### Finding a target maximum atomic spin moment among crystals of space group P4/nmm

Which of 10 crystals of space group P4/nmm has a maximum atomic spin moment of 3.9 μB, within 0.1 μB? I calculate the maximum atomic spin moment with PBE in GPAW, one candidate at a time. Earlier calculations give the mean nearest-neighbour distance for each candidate, as listed here.

```
candidate  mean nearest-neighbour distance (Å)
PdRuGe                                  2.4790
MnCuAs                                  2.4632
RbMnBi                                  3.1385
YMnAs2                                  2.6518
LaMnSi                                  2.6302
Mn2As                                   2.4407
MnGaGe                                  2.5301
MnCrP                                   2.3037
NaMnBi                                  2.9804
VMnP                                    2.3694
```

Earlier results for crystals of space group P4/nmm show that those with a larger mean nearest-neighbour distance mostly have a larger maximum atomic spin moment. I use this to choose the next candidate.

For MnCrP, the first candidate, I get a maximum atomic spin moment of 1.2 μB.

The result is below the target. I therefore choose NaMnBi, with a larger mean nearest-neighbour distance of 2.9804 Å, and get 3.7 μB.

This is too low, so I take a crystal with a larger mean nearest-neighbour distance next: RbMnBi, whose mean nearest-neighbour distance is 3.1385 Å. It gives 3.9 μB.

This is the crystal I was after, which ends the search.